The biaxial strain in the (10-10) plane at which the strain normal to the plane of MgHgSe2 (R3m) reaches -1.23 %, within 0.20 %, is determined from calculations with LDA in VASP 6.6.1. Runs are possible at -2, -1, +1 and +2 % only, and no other settings were considered.

The first calculation, at -1 %, gives 1.12 %. Because a crystal that is stretched in a plane usually gets thinner across it, and the current value is too high, the search was moved to +1 %. There, -1.11 % was obtained. This is within the tolerance of the target, -1.23 %, and the search was ended after two runs.